The aim is to find the pressure at which TiSiGe (Fdd2) attains a lattice parameter c of 8.28 Å (tolerance 0.01 Å). Calculations with PET-OMAD-S in UPET 0.3.1 are used to answer this. Results can be obtained at 0, 1.5, 3 and 4.5 GPa. Intermediate or additional settings are not available.

Starting at 0 GPa, the value obtained is 8.35 Å. At this stage the result is too high. It is known that pressure usually shortens the lattice parameters. The search therefore moves to 1.5 GPa, where the value is 8.31 Å.

The straight line through the previous two results meets the target at about 2.6 GPa. Taking the nearest available setting, 3 GPa, the value obtained is 8.28 Å. With this result inside the tolerance, the search stops.